### Thickness of a film with (11-20) faces as a control on the minimum direct gap of Ga2AsN (P3m1)

This exercise finds the thickness of a film with (11-20) faces giving Ga2AsN (P3m1) a minimum direct gap of 1.0 eV, within 0.1 eV. All runs are PBEsol calculations in VASP. Only the settings 3.6, 5.4, 7.2 and 9 Å are available for runs.

A first run at 9 Å returns 0.2 eV. The first result, taken at an end of the range, was too low. This leaves only one direction open. Running with 7.2 Å gives 0.7 eV.

The direction was right, the step too short. Going further to 3.6 Å gives 2.1 eV. We now know the answer lies between 3.6 Å and 7.2 Å. At 5.4 Å the result is 1.0 eV. This meets the target of 1.0 eV within the tolerance, and the search stops.